## A crystal with a target band gap from a set of crystals that contain cadmium

Among 13 crystals that contain cadmium, we search for one with a band gap of 0.938 eV, within 0.100 eV. Candidates are calculated one at a time with PBEsol in Quantum ESPRESSO 7.5.

The volume per atom of each candidate is known from earlier calculations:

```
candidate             volume per atom (Å³)
CdSnF6 (R-3)                         15.35
LiCdP (half-Heusler)                 18.39
MgSc2V2Cd (Cmmm)                     18.59
CdAl2O4 (spinel)                     10.56
ZnCd3TeSe2S (Amm2)                   27.20
CdO2 (Pa-3)                          12.50
ZnCdSi2As4 (I-4)                     22.56
ZnCdC2O6 (R32)                       10.36
Li2CdPb (F-43m)                      20.16
Al4Cd2S7O (R3m)                      17.91
MgZn2CdO4 (I-42m)                    12.77
CaCdSn2O6 (R3)                       13.17
CdHg3Te4 (R3m)                       34.68
```

Earlier results for crystals that contain cadmium show that those with a larger volume per atom mostly have a smaller band gap, which guides the choice.

The band gap of CaCdSn2O6, the first candidate, comes out as 1.883 eV. The result is too high. Next is Al4Cd2S7O, whose volume per atom is larger (17.91 Å³), giving 0.889 eV. This is within tolerance of the target, 0.938 eV, so this crystal is the one sought. The search took two runs.